The aim was to find, among 12 crystals that contain fluorine, one whose volume per atom is 8.9 Å³ to within 0.4 Å³, calculating candidates one after another with PBE in VASP. The mean atomic mass, already known for every candidate, is listed below.

| candidate | structure | mean atomic mass (u) |
|---|---|---|
| LiZnF3 | P-6m2 | 25.86 |
| RbCdF3 | cubic perovskite | 50.97 |
| ZnGa2F | P4/mmm | 55.96 |
| SiF | Pmmn | 23.54 |
| InF | wurtzite | 66.91 |
| NaF | I4mm | 20.99 |
| MoF | P4/mmm | 57.47 |
| B3F2 | P6_3/mmc | 14.09 |
| NaF | Pmmn | 20.99 |
| TiCl2F | Cmm2 | 34.44 |
| Sc2NF3 | P-6m2 | 26.82 |
| K2WF | P6_3/mmc | 70.26 |

The choice is guided by earlier results for crystals that contain fluorine, in which a higher mean atomic mass mostly came with a larger volume per atom.

1. For SiF, the first candidate, the volume per atom is 21.3 Å³.
2. The value is above the target, and the next candidate therefore has a lower mean atomic mass. For NaF (I4mm), with 20.99 u, the result is 13.0 Å³.
3. The result exceeds the target, so the next choice was B3F2, with its lower mean atomic mass of 14.09 u. It gives 9.2 Å³.

The result falls within the tolerance, so this is the crystal the search was looking for.